Using LDA in SIESTA, we seek the biaxial strain in the (0001) plane for which the maximum atomic spin moment of VSnSe2S2 (P3m1) comes to 1.152 μB, allowing a tolerance of 0.004 μB. The crystal structures used here had been relaxed beforehand with a different method, PBE+D3(BJ). Because the runs could be performed only at 0, +0.75, +1.5 and +2.25 %, the search for the wanted value is restricted to these settings.

The search opens with a run at 0 %, which gives 1.121 μB.

With the first run at a limit of the range and its value too low, the search could move in one direction only. It turned next to +1.5 %, and the result was 1.174 μB.

A straight line through the last two runs reaches the target at about +0.88 %. The nearest available setting is +0.75 %, which gives 1.149 μB.

This lies within the tolerance, so the search ends here.